Selecting from crystals with the zinc-blende structure a crystal of given minimum direct gap

This section follows a search among 9 crystals with the zinc-blende structure for a minimum direct gap of 5.3 eV, within 0.2 eV, in which the candidates are calculated one at a time with HSE06 in VASP. The crystal structures used here had been relaxed beforehand with PBE.

The mean atomic mass is already known for every candidate and is listed in the table below.

```
candidate  mean atomic mass (u)
CaS                        36.1
CuBr                       71.7
BeTe                       68.3
CuCl                       49.5
AlN                        20.5
BeO                        12.5
BeSe                       44.0
BeS                        20.5
AlAs                       51.0
```

Earlier results for crystals with the zinc-blende structure show that those with a higher mean atomic mass mostly have a smaller minimum direct gap. This guides the choice among the candidates.

For the first candidate, AlAs, the minimum direct gap is found to be 2.6 eV. Being too low, this points towards a lower mean atomic mass. The candidate AlN, with a mean atomic mass of 20.5 u, gives 5.3 eV. With this value inside the tolerance, the crystal in question has been found.